The aim is to find, among 14 scandium-doped crystals, one with a change in volume per atom of 1.2 % within 0.1 %. Candidates are calculated one at a time with PET-OMat-S+D3(BJ) in UPET 0.3.1.

The table below lists the distance to the site's neighbours for each candidate, taken from earlier calculations.

```
candidate,crystal structure,defect,mean distance to neighbours (Å)
ZrHf3O8,Pmm2,"Sc-doped, cell of 24 atoms",2.10
TaP,I4_1md,"Sc-doped, cell of 36 atoms",2.55
MoTeS,Cm,"Sc-doped, cell of 27 atoms",2.75
ZrHfO4,Pmn2_1,"Sc-doped, cell of 24 atoms",2.12
ZrHf3Se3S5,Cm,"Sc-doped, cell of 24 atoms",2.61
ThSnI6,P-31c,"Sc-doped, cell of 32 atoms",2.89
ZnS,P6_3mc,"Sc-doped, cell of 36 atoms",2.44
ZrHf2Se6,P-3m1,"Sc-doped, cell of 36 atoms",2.68
W4TeS7,P3m1,"Sc-doped, cell of 36 atoms",2.51
Sr2Ti3O8,C2/m,"Sc-doped, cell of 26 atoms",2.12
MoSeS,P-6m2,"Sc-doped, cell of 24 atoms",2.50
WMoO4,P-6m2,"Sc-doped, cell of 24 atoms",2.11
WMo3TeS7,P3m1,"Sc-doped, cell of 36 atoms",2.66
GaN,wurtzite,"Sc-doped, cell of 36 atoms",2.06
```

Within scandium-doped crystals, earlier data show that crystals with a larger distance to the site's neighbours mostly have a smaller change in volume per atom. This is used to direct the search. For the first candidate, Sc-doped ZrHf3O8, the change in volume per atom is found to be 0.2 %. The value lies below the target. The next candidate has a smaller distance to the site's neighbours: Sc-doped GaN, at 2.06 Å, which gives 1.3 %. This matches the target of 1.2 % within the tolerance, so the search is complete.